### A target band gap among films that contain aluminium

Which of 13 films that contain aluminium has a band gap of 0.722 eV, within 0.090 eV? We calculated the band gap one candidate at a time with LDA in VASP 6.6.1. Earlier calculations provide the mean nearest-neighbour distance for the candidates, as summarised in the table.

```
candidate         crystal structure    film  mean nearest-neighbour distance (Å)
Ti3AlCu2(010)                  Pmmn   8.3 Å                                2.518
Li3AlGa2O6(100)                C2/m  12.9 Å                                1.919
Al3GaAsP3(11-20)                R3m   7.8 Å                                2.333
InAlN2(110)                   I-42d   9.9 Å                                1.908
Al5Cu2(010)                     P-1  17.0 Å                                2.550
GaAlN2(11-20)                  P3m1   7.8 Å                                1.850
ScAlN2(110)                  P4/mmm  10.7 Å                                2.064
AlInSbN(11-20)                  R3m   5.8 Å                                2.092
NbAlRu2(110)                Heusler   6.4 Å                                2.572
Al2W(100)                      Cmmm   5.5 Å                                2.656
AlP(110)                zinc blende   3.9 Å                                2.279
TaAlO4(100)                   I-4m2   3.8 Å                                1.845
Al5Co2(001)                    C2/m   5.9 Å                                2.396
```

Among films that contain aluminium, a larger mean nearest-neighbour distance has mostly gone with a smaller band gap in earlier results, and this guides which candidate to try. The first candidate is TaAlO4(100), whose band gap comes out as 4.162 eV. The value is above the target, and the next candidate therefore has a larger mean nearest-neighbour distance. For Al2W(100), with 2.656 Å, the result is 0.000 eV. A linear estimate from the last two results points to a mean nearest-neighbour distance of about 2.515 Å. Among those left, Ti3AlCu2(010) (2.518 Å) is closest, with a result of 0.000 eV. As this falls short of the target, we moved to Al3GaAsP3(11-20), a crystal with a smaller mean nearest-neighbour distance (2.333 Å), which gives 1.161 eV. Joining the last two results by a straight line suggests a mean nearest-neighbour distance of roughly 2.403 Å. The closest remaining candidate is Al5Co2(001), at 2.396 Å, which yields 0.000 eV. Taken together, the results so far and the rule guiding the search place the wanted crystal at a mean nearest-neighbour distance between 2.333 Å and 2.396 Å, but none of the remaining untried candidates falls in that range. The closest result was that of Al3GaAsP3(11-20), at 1.161 eV, so the search ends here after five runs without a match.